Among 8 films with (0001) faces, we looked for a crystal whose ionisation energy came to 7.425 eV, to within 0.100 eV, running HSEsol in VASP 6.6.1 for one candidate at a time. Before any of this, the crystal structures had been relaxed with r2SCAN. Here is the band gap for each candidate, as known from earlier calculations.

| candidate | crystal structure | film | band gap (eV) |
|---|---|---|---|
| C(0001) | P6_3/mmc | 16.5 Å, H-capped | 3.116 |
| Y2O3(0001) | P-3m1 | 17.4 Å | 5.624 |
| Na3Bi(0001) | P6_3/mmc | 4.8 Å | 0.615 |
| ScInO3(0001) | R-3 | 14.3 Å | 4.415 |
| Sn3N4(0001) | P6_3/m | 8.6 Å | 0.952 |
| Ge(0001) | P6_3/mmc | 13.4 Å, H-capped | 0.910 |
| GeO2(0001) | P3_221 | 7.6 Å | 4.581 |
| Te(0001) | P3_121 | 6.0 Å | 0.529 |

Earlier work on films with (0001) faces had shown that a larger band gap mostly meant a higher ionisation energy, so we chose accordingly.

The search began with Te(0001), at 6.096 eV.

That was too low, so the next crystal had a larger band gap. It was Sn3N4(0001), with 0.952 eV, and it gave 6.495 eV.

With the result below the target, we chose C(0001), which had a larger band gap at 3.116 eV, and got 3.916 eV.

C(0001) broke the rule of thumb and moved away from the target, so more than band gap was at play. The search went on. Since the result was below the target, we moved to a larger band gap and took Y2O3(0001) (5.624 eV), which gave 7.419 eV.

That matched the target of 7.425 eV, and the search ended after four runs.